## Which of the crystals that contain nitrogen has the wanted minimum direct gap

The task is to find which of 10 crystals that contain nitrogen has a minimum direct gap of 1.73 eV, within 0.08 eV. The minimum direct gap is calculated for one candidate at a time, with PW91 in SIESTA 5.4.2. The calculations use crystal structures that had already been relaxed with another method, PBE.

The mean atomic mass is already known for every candidate and is listed below:

```
candidate   structure  mean atomic mass (u)
YScInN3          Imm2                    48
Al3GaIn4N8         Cm                    45
Ta3N5            Cmcm                    77
Si3N4          P6_3/m                    20
AlGa5N6          P31m                    38
Sc5In3N8         Pmm2                    43
Al2InN3        Cmc2_1                    35
Ga2InN3        Cmc2_1                    49
ScGaN2           Pmmn                    36
Al5Ga2BN8        P3m1                    25
```

Among crystals that contain nitrogen, a higher mean atomic mass has mostly gone together with a smaller minimum direct gap in earlier results. This trend, which we apply only within crystals that contain nitrogen, guides our choice.

Sc5In3N8 is calculated first, and its minimum direct gap is 0.96 eV. That is too low, so the next candidate should have a lower mean atomic mass: Al2InN3, with 35 u, which gives 2.26 eV. A straight line through the last two results puts the target at a mean atomic mass of about 38 u. Of the candidates left, AlGa5N6 comes nearest with 38 u, and it gives 2.14 eV. After three runs, the search stops without finding the crystal it was meant to find. The rule behind the search and the values obtained so far place the wanted mean atomic mass between 38 u and 43 u, but no remaining candidate has a mean atomic mass in that range. Of the crystals computed, AlGa5N6 came closest, with 2.14 eV.